## How to screen crystals that contain zirconium for a target volume per atom

Here we look for a crystal with a volume per atom of 13.17 Å³, within 0.40 Å³, among 10 crystals that contain zirconium. One candidate at a time is calculated with LDA using SIESTA.

Before starting, here is the mean atomic mass of each candidate, which is already known.

| candidate | structure | mean atomic mass (u) |
|---|---|---|
| Zr2NO | R-3m | 53.11 |
| Zr2HfTi3Al2Ni | Amm2 | 68.58 |
| ZrHfS4 | P4/nbm | 66.33 |
| ZrTi2NiSi4 | Pmm2 | 44.75 |
| ZrHfO4 | P2_1/c | 55.62 |
| ZrHfTi2O8 | C222 | 41.12 |
| ZrTiO4 | P2_1 | 33.85 |
| ZrHfN2 | P-6m2 | 74.43 |
| ZrHfTi2O8 | I-4 | 41.12 |
| Zr3HfSe8 | C2/m | 90.33 |

Here a trend helps: among crystals that contain zirconium, a higher mean atomic mass mostly goes with a larger volume per atom, according to earlier results. This guides which candidate to try next.

Starting with ZrHfTi2O8 (I-4), the calculation yields 10.29 Å³.

That falls short, so the next candidate is Zr2NO, with a higher mean atomic mass of 53.11 u. Its result is 11.65 Å³.

Using a straight line through the two latest results, the estimate is a mean atomic mass of about 66.51 u. Of the candidates left, ZrHfS4 (66.33 u) is closest, and its result is 19.52 Å³.

From the last two results, a linear estimate points to a mean atomic mass of roughly 55.66 u. We try ZrHfO4, whose mean atomic mass of 55.62 u is nearest, and obtain 12.28 Å³.

So far the search has not found a match. From the results and the rule that guided the search, the crystal we want should have a mean atomic mass between 55.62 u and 66.33 u, yet none of the remaining candidates falls in that range. The closest result came from ZrHfO4, with 12.28 Å³.